Task: among 15 crystals that contain hafnium, find one with a volume per atom of 14.611 Å³, within 0.300 Å³. Each candidate is calculated separately with TPSS in VASP. For every candidate, the mean atomic mass is already available:

| candidate | structure | mean atomic mass (u) |
|---|---|---|
| Mg2HfTiO6 | Fm-3m | 37.10 |
| ZrHfTi2N4 | P4/mmm | 52.68 |
| HfSiC2 | R3m | 57.65 |
| Y4Hf2TiSnO14 | C2/m | 50.14 |
| ZrHfC2 | P4/mmm | 73.43 |
| HfN | wurtzite | 96.25 |
| Hf2TiPb3O9 | Pm | 78.03 |
| Sr2HfGeO6 | Fm-3m | 52.24 |
| ZrHfCo4 | F-43m | 84.24 |
| Ca2HfPbO6 | P4/mmm | 56.18 |
| HfMoN | P3m1 | 96.15 |
| HfO2 | Pbca | 70.16 |
| HfS2 | Pca2_1 | 80.87 |
| HfSi2C3 | P6_3mc | 45.12 |
| Cs2HfCl6 | Fm-3m | 73.00 |

For crystals that contain hafnium, the mean atomic mass and the volume per atom mostly rise together in earlier results, with a higher mean atomic mass going with a larger volume per atom. The choice below follows this.

As a first candidate, Y4Hf2TiSnO14 gives 12.737 Å³. With the value below the target, Ca2HfPbO6 is chosen for its higher mean atomic mass of 56.18 u. It yields 14.414 Å³. This crystal matches the target of 14.611 Å³ within the tolerance, so it is the one we were looking for.